### A crystal with a target defect formation energy among point defects in crystals that contain manganese

This section asks which of 10 point defects in crystals that contain manganese reaches a defect formation energy of 1.5 eV, to within 0.1 eV. Candidates are calculated one by one with PBE in VASP 6.6.1. The outward shift of the neighbours of each candidate is known from earlier calculations. The following table lists these values.

| candidate | crystal structure | defect | mean outward shift of neighbours (Å) |
|---|---|---|---|
| VMnB4 | Pmmm | Mn vacancy, cell of 23 atoms | -0.03 |
| Li2MnCl4 | I4/mmm | Cl vacancy (5-fold site), cell of 27 atoms | 0.25 |
| MgTi2MnO6 | R3 | Mg vacancy, cell of 39 atoms | 0.17 |
| MnPd | CsCl type | Mn-on-Pd antisite, cell of 32 atoms | 0.01 |
| Sc2MnSe4 | spinel | Mn vacancy, cell of 27 atoms | 0.01 |
| MnPtSb | half-Heusler | Sb-on-Mn antisite, cell of 24 atoms | 0.04 |
| MnAlFe2 | Heusler | Mn-on-Al antisite, cell of 32 atoms | -0.05 |
| MnZn3 | P4/mmm | Mn vacancy, cell of 31 atoms | -0.03 |
| Li2V3MnO8 | R3m | Li vacancy (6-fold site), cell of 27 atoms | 0.07 |
| Mn4Se7S | R3 | Mn vacancy (next to 6 Se), cell of 23 atoms | 0.06 |

Earlier results for point defects in crystals that contain manganese show that those with a larger outward shift of the neighbours mostly have a higher defect formation energy. This guides the choice of candidates. The Li vacancy in Li2V3MnO8 is calculated first. The result is 3.2 eV. Since the result is too high, the Mn-on-Al antisite in MnAlFe2 is chosen next for its smaller outward shift of the neighbours of -0.05 Å. It yields 1.5 eV. This value is within the tolerance. The search thus ends after two runs with this crystal.